The goal is to find, among 9 crystals of four elements, one with a mean nearest-neighbour distance of 2.158 Å ± 0.020 Å. Each candidate is calculated with SevenNet-0+D3(BJ) in SevenNet. The mean atomic mass is available for each candidate beforehand:

| candidate | mean atomic mass (u) |
|---|---|
| AlGaSbAs (Cm) | 73 |
| Lu2AlGaO6 (R3) | 54 |
| AlInSbAs (Pmm2) | 85 |
| Bi2Sb2Se3S3 (Cm) | 99 |
| Lu2AsPO8 (I-4m2) | 49 |
| CdCu2SiTe4 (I-42m) | 97 |
| NbAlPb2O6 (Amm2) | 63 |
| GaIn3Se2S2 (Pm) | 80 |
| Zn5HgSe2S4 (Cm) | 68 |

The choice of candidate follows a trend seen in earlier results for crystals of four elements: a higher mean atomic mass mostly comes with a larger mean nearest-neighbour distance. We start with Lu2AsPO8. Its mean nearest-neighbour distance comes out as 1.732 Å. The value falls short. AlGaSbAs, with a higher mean atomic mass of 73 u, is tried next and gives 2.505 Å. The last two results, on a straight line, reach the target at a mean atomic mass of about 62 u. We take NbAlPb2O6 (63 u), the nearest remaining, and get 2.051 Å. A straight line through the two latest results suggests a mean atomic mass of about 65 u. The next run is for Zn5HgSe2S4, at 68 u, and gives 2.375 Å. The search was aimed at 2.158 Å and is now closed without a result. Going by the results and the rule used to pick candidates, the mean atomic mass should lie between 63 u and 68 u. No untried candidate sits in that interval. The best approach came from NbAlPb2O6, with 2.051 Å.